## Finding a crystal with a set minimum direct gap among crystals of three elements

The task is to pick out, from 13 crystals of three elements, a crystal whose minimum direct gap is 1.21 eV within 0.10 eV. Candidates are run one after another with rev-vdW-DF2 in CP2K.

The candidates and their volumes per atom, known from earlier runs:

```
candidate,structure,volume per atom (Å³)
LiBS2,P3m1,15.08
NaBiTe2,R-3m,33.64
WMoS4,P-6m2,17.89
ZrWO5,Pm,13.57
NbCl3O,P-42_1m,23.13
Rb2Pd3S4,Fddd,24.60
AlGaO3,R3c,9.33
TiSi2O6,C2,14.02
CaTiO3,Amm2,11.74
InB3N4,P-43m,8.21
Mg3ZnS4,R-3m,17.73
KLiTe,P6_3/mmc,30.49
GeSnTe2,Pmn2_1,31.83
```

Within crystals of three elements, earlier results suggest that a larger volume per atom mostly means a smaller minimum direct gap. Candidates picked with that in mind.

1. Run 1: KLiTe, with a minimum direct gap of 2.18 eV.
2. The value is too high, so the next pick has a larger volume per atom. NaBiTe2, with 33.64 Å³, gives 1.28 eV.

This is the crystal sought (target 1.21 eV). Search stopped after two runs.